# Finding the biaxial strain in the (0001) plane at which Mg2AsI (P3m1) reaches a target mean nearest-neighbour distance

In this exercise, we look for the biaxial strain in the (0001) plane at which Mg2AsI (P3m1) has a mean nearest-neighbour distance of 2.5957 Å, to within 0.0010 Å. The calculations use PBEsol in VASP 6.6.1. The available runs cover -2.25, -1.5, -0.75 and 0 %, and no other settings.

Starting at -0.75 %, we obtain 2.6031 Å. At this point the result is too high, and stretching a crystal usually moves its atoms apart. The search therefore continues with -2.25 %, which yields 2.5882 Å.

Drawing a straight line through the last two results, we expect the target at about -1.49 %. We run at the closest available setting, -1.5 %, and get 2.5957 Å. This is within the tolerance, so the search ends here.